Runs with GLLB-SC in GPAW determine at which strain along [1-100] under uniaxial stress the minimum direct gap of WS2 (R3m) comes to 2.216 eV, within 0.008 eV. The crystal structures had been relaxed with HSE06+D3 before these calculations. Calculations can be run at 0, +0.5, +1 and +1.5 % only.

The search starts at +1 %, with a result of 2.285 eV.

This is too high, and one run does not show which way to go. A second run at 0 % gives 2.370 eV.

By a straight line through the last two runs, the target lies near +1.81 %. At +1.5 %, the nearest available setting, the result is 2.216 eV.

This meets the target within the tolerance. The search ends after three runs.